The question here is which of 8 films with (10-10) faces reaches an ionisation energy of 5.68 eV, give or take 0.08 eV. We calculated the ionisation energy one candidate at a time, using HSE06@PBE in GPAW. For the crystal structures we relied on a previous relaxation done with LDA.

The table below lists the band gap of each candidate, taken from earlier calculations.

| candidate | crystal structure | film | band gap (eV) |
|---|---|---|---|
| MgSn2Br6(10-10) | P-31m | 18.2 Å | 2.64 |
| Al4SbAs3(10-10) | – | 14 Å, Sb at the surface | 1.26 |
| GaInO3(10-10) | P6_3/mmc | 5.7 Å | 3.06 |
| ZnS(10-10) | P6_3mc | 10.8 Å | 2.24 |
| B6AsP2N3(10-10) | P31m | 13.0 Å | 0.68 |
| MgS(10-10) | P6_3mc | 10.3 Å | 3.61 |
| AlInS3(10-10) | P6_3/mmc | 6.8 Å | 2.06 |
| K2BrCl(10-10) | R-3m | 5.1 Å | 4.98 |

Previous results for films with (10-10) faces suggest that the band gap and the ionisation energy tend to rise together: a larger band gap mostly means a higher ionisation energy. We let this guide our choice.

For MgS(10-10), our first candidate, we get an ionisation energy of 6.80 eV.

This is higher than we want, so we went to AlInS3(10-10), whose band gap of 2.06 eV is smaller. We get 6.53 eV.

The result is too high. B6AsP2N3(10-10), with a band gap of 0.68 eV, is a candidate with a smaller band gap, and it gives 4.30 eV.

From a straight line through the last two results, the target lies at a band gap of about 1.53 eV. The nearest candidate left is Al4SbAs3(10-10), with 1.26 eV, giving 4.75 eV.

We made four runs in total and did not find the crystal we were after. From what we have seen so far, and following the rule that guided the search, its band gap should be somewhere between 1.26 eV and 2.06 eV. Unfortunately, no candidate we have not tried yet lies between those two values. The best we managed was 6.53 eV, for AlInS3(10-10).